The question was which of 16 crystals of three elements has a basal-plane thermal expansion coefficient at 300 K of 11.1 ×10⁻⁶/K, within 1.0 ×10⁻⁶/K. The basal-plane thermal expansion coefficient at 300 K was calculated with PBEsol in Quantum ESPRESSO 7.5, for one candidate at a time. Earlier calculations have already provided the shear modulus of every candidate. These values are listed here:

| candidate | structure | shear modulus (GPa) |
|---|---|---|
| AlIn2N3 | P-3m1 | 117 |
| RbLiS | P4/nmm | 17 |
| InAlN2 | P3m1 | 76 |
| LiYTe2 | R-3m | 22 |
| B3AsN2 | I-4m2 | 224 |
| K2NiCl4 | P4/mmm | 9 |
| RbYO2 | R-3m | 51 |
| CaAl2Si2 | P-3m1 | 41 |
| KLaO2 | R-3m | 38 |
| YTlTe2 | R-3m | 22 |
| TaNbMo2 | P4/mmm | 92 |
| Ca2PBr | R-3m | 24 |
| LiBeSb | P4/nmm | 23 |
| NaYS2 | R-3m | 32 |
| Sc3InN4 | I4/mmm | 139 |
| LiBeP | P4/nmm | 45 |

The candidates were chosen with the help of earlier results for crystals of three elements, in which a higher shear modulus mostly goes together with a smaller basal-plane thermal expansion coefficient at 300 K.

The first calculation was done for Sc3InN4 and gave a basal-plane thermal expansion coefficient at 300 K of 8.6 ×10⁻⁶/K. To bring the result up, AlIn2N3 was taken next, as its shear modulus of 117 GPa is lower. It gave 10.9 ×10⁻⁶/K. This agrees with the target of 11.1 ×10⁻⁶/K within the tolerance, and the search was concluded with this crystal. In total, two runs were made.